**A chosen maximum zone-centre phonon frequency without LO shift sought among crystals that contain tin**

Sought among 13 crystals that contain tin: a maximum zone-centre phonon frequency without LO shift of 860 cm⁻¹, within 20 cm⁻¹. Candidates are calculated one at a time with r2SCAN+D3(BJ) in the unnamed code.

Each candidate's volume per atom is already known from earlier calculations:

<table>
<tr><th>candidate</th><th>structure</th><th>volume per atom (Å³)</th></tr>
<tr><td>Sn3SeS5</td><td>R3</td><td>23.59</td></tr>
<tr><td>KSn2BiO6</td><td>C2/m</td><td>17.83</td></tr>
<tr><td>SnSiO4</td><td>Cmmm</td><td>9.78</td></tr>
<tr><td>SnO2</td><td>CdI2 type</td><td>13.31</td></tr>
<tr><td>SnSeS</td><td>P3m1</td><td>24.62</td></tr>
<tr><td>SiGeSnN4</td><td>P2_1/m</td><td>12.87</td></tr>
<tr><td>Zn2GeSnN4</td><td>Pc</td><td>12.25</td></tr>
<tr><td>SnBr2F2</td><td>Cmmm</td><td>27.59</td></tr>
<tr><td>ZnSn2O3</td><td>P2_1/m</td><td>17.06</td></tr>
<tr><td>SnF4</td><td>C2/c</td><td>11.48</td></tr>
<tr><td>GeSnSe2S2</td><td>Pm</td><td>22.97</td></tr>
<tr><td>Ba2SnO4</td><td>I4/mmm</td><td>16.28</td></tr>
<tr><td>ZrSnTe4</td><td>P-3m1</td><td>31.89</td></tr>
</table>

The search is guided by earlier results for crystals that contain tin: where the volume per atom is larger, the maximum zone-centre phonon frequency without LO shift is mostly lower.

For SnBr2F2, the first candidate, maximum zone-centre phonon frequency without LO shift is 433 cm⁻¹. Below the target, so a smaller volume per atom is tried next. Ba2SnO4, at 16.28 Å³, gives 619 cm⁻¹. Since the target is undershot, the next candidate is SnSiO4, whose volume per atom is smaller at 9.78 Å³, and it returns 867 cm⁻¹. Match found after three runs: this crystal meets 860 cm⁻¹ within tolerance.